This section finds the biaxial strain in the (11-20) plane that gives ZrMo2N3 (P6_322) a volume per atom of 11.068 Å³, within 0.030 Å³. All runs used PET-OMat-S as implemented in UPET 0.3.1. Only -2.4, -1.2, 0, +1.2 and +2.4 % are available as settings for the runs.

Starting at 0 %, we obtain 10.808 Å³. The current result is too low. Because stretching a crystal usually gives it more volume, the search moved to +1.2 %, which gave 10.948 Å³. The linear estimate is +2.2 %. The nearest setting we can use is +2.4 %. It gives 11.082 Å³. This is within the tolerance, and the search ends.